From a set of 11 crystals that contain niobium, a crystal with a bulk modulus of 188.6 GPa is sought, with a tolerance of 5.0 GPa. The bulk modulus is computed for one candidate at a time using PET-OMat-S in UPET. The following table gives the mean nearest-neighbour distance of each candidate, taken from previous calculations.

```
candidate	mean nearest-neighbour distance (Å)
TaNb3O8 (Cmmm)	2.03
TiNbGe2 (Pmmm)	2.65
Nb3P (I-42m)	2.59
Nb3VC2N2 (Cm)	2.17
NbAl2Co (P4/mmm)	2.74
Ta4Nb4PC7 (Imm2)	2.28
ZrNb2CN2 (Imm2)	2.22
Ti4Nb4Si5Ge3 (Pm)	2.61
NbPtIrMo5 (Pmm2)	2.57
TiNbAlMo (F-43m)	2.78
NbV2IrO8 (C2/m)	1.97
```

Among crystals that contain niobium, a larger mean nearest-neighbour distance has mostly been found together with a lower bulk modulus in earlier results, and the search is directed accordingly.

For Ti4Nb4Si5Ge3, the first crystal considered, the calculation gives 132.1 GPa. As the result is too low, a candidate with a smaller mean nearest-neighbour distance is taken next. For Ta4Nb4PC7 (2.28 Å), the calculation gives 242.9 GPa. Since the result exceeds the target, the next candidate should have a larger mean nearest-neighbour distance. NbPtIrMo5, at 2.57 Å, is selected and yields 243.7 GPa. The outcome for NbPtIrMo5 runs against the rule of thumb, as it moves away from the target. The mean nearest-neighbour distance is therefore not a complete guide, and further candidates are considered. Being above the target, this result points to a crystal with a larger mean nearest-neighbour distance. Nb3P, whose mean nearest-neighbour distance is 2.59 Å, gives 191.4 GPa. The value agrees with the target of 188.6 GPa within the tolerance, so this crystal is the one being looked for.